### Pressure and the longitudinal speed of sound of LiCu2Si (Heusler)

I wanted to know at which pressure the longitudinal speed of sound of LiCu2Si (Heusler) reaches 5.848 km/s, within 0.060 km/s. I answered this with calculations using PBEsol in VASP. My runs can be set up at 0, 5, 10, 15 and 20 GPa and nowhere else.

A first calculation at 5 GPa gives 6.203 km/s.

The value is too high. With a single run the direction is not yet clear, so I tried 0 GPa next, which gives 5.853 km/s. That result lies close enough to the target of 5.848 km/s, and the search stops after two runs.